Calculations with PW91 in GPAW were used to find which of 14 crystals of four elements has an effective electron mass of 0.773 mₑ, within 0.050 mₑ. We calculated one candidate at a time. The crystal structures had been relaxed beforehand with a different method, PBEsol.

The band gap of each candidate is known from earlier calculations and is listed below.

```
candidate,structure,band gap (eV)
ZnCdC2O6,R-3,3.34
Mg2Zn2TeSe3,R3m,0.50
Sc2AsPO8,I-4m2,4.01
MgTeH2O5,C2/c,2.52
BaSrZr2O6,Pmm2,3.30
Li2TaPO6,R3,3.54
Si3GeSn2N8,Pm,1.94
AlGaCdS4,I-4,2.51
Nb4Co4SnPb3,P-43m,0.97
Cd3PbTe2Se2,Cm,0.83
HfSi2GeO8,I-4m2,1.55
Sr2ZrTiO6,P4/mmm,1.88
BeCd3Se2S2,P3m1,0.92
Li2NbAsO6,R3,3.01
```

Among crystals of four elements, a larger band gap mostly goes with a larger effective electron mass, according to earlier results. We use this to guide the search. Si3GeSn2N8 was calculated first and gave an effective electron mass of 0.327 mₑ. Since the value was below the target, we chose a crystal with a larger band gap. The choice was BaSrZr2O6, at 3.30 eV, which gave 0.588 mₑ. With the result below the target, we turned to Sc2AsPO8, whose band gap of 4.01 eV is larger. It yielded 0.862 mₑ. Drawing a straight line through the last two results gives a band gap of about 3.78 eV for the target. We chose Li2TaPO6, at 3.54 eV, and obtained 1.326 mₑ. For Li2TaPO6, the result went in the wrong direction. The band gap alone therefore does not settle the outcome. With the result above the target, we turned to ZnCdC2O6, whose band gap of 3.34 eV is smaller. It yielded 0.750 mₑ. It is therefore the crystal that was looked for. The search required five runs.